There are 16 crystals that contain molybdenum to choose from. We look for one with an elastic constant C12 of 33.24 GPa, within 1.00 GPa. The elastic constant C12 is calculated with rVV10 in the unnamed plane-wave code, one candidate at a time. We start from known values. The table shows the formation energy of each candidate, taken from earlier calculations.

```
candidate  structure  formation energy (eV/atom)
WMo3Te8        P-6m2                       −0.13
MoSe2            R3m                       −0.59
Mo4Te7Se        P3m1                       −0.22
TiMo3Te8       P-6m2                       −0.26
MoTe2       P6_3/mmc                       −0.18
TiMo3Se8       P-6m2                       −0.67
NbWMo2S8       P-6m2                       −0.99
TiMo3S8        P-6m2                       −1.04
Hf3MoS8        P-3m1                       −1.40
W3MoS8         P-6m2                       −0.92
NbReMo2S8      P-6m2                       −0.86
MoSe2       P6_3/mmc                       −0.59
WMoSe4         P-6m2                       −0.53
W3MoSe2S6       P3m1                       −0.81
WMo3S8         P-6m2                       −0.95
W3MoSe8        P-6m2                       −0.49
```

Earlier data on crystals that contain molybdenum help here. In these, the elastic constant C12 is mostly lower where the formation energy is higher. This tells us which candidate to try. MoSe2 (R3m) is calculated first. Its elastic constant C12 is 42.32 GPa. This is too high. So we pick a crystal with a higher formation energy: TiMo3Te8, with −0.26 eV/atom. It gives 32.79 GPa. The result is close enough to the target. This crystal is the answer.